## The share of Pt replaced by Rh at which Pt (fcc) attains a given lattice parameter a

To determine the share of Pt replaced by Rh at which Pt (fcc) attains a lattice parameter a of 3.91 Å, within 0.01 Å, a series of PBEsol calculations was carried out in Quantum ESPRESSO 7.5. Calculations are available only at 0, 25, 50, 75 and 100 %, so the search is confined to these settings.

A first run at 75 % produces 3.81 Å.

To learn how the value responds, a second run at 25 % follows the first, too low, result. It gives 3.88 Å.

From the last two runs, a linear estimate puts the target at roughly 4 %. The closest setting that can be used is 0 %, where the value is 3.91 Å.

After three runs, the setting 0 % gives 3.91 Å, which satisfies the target.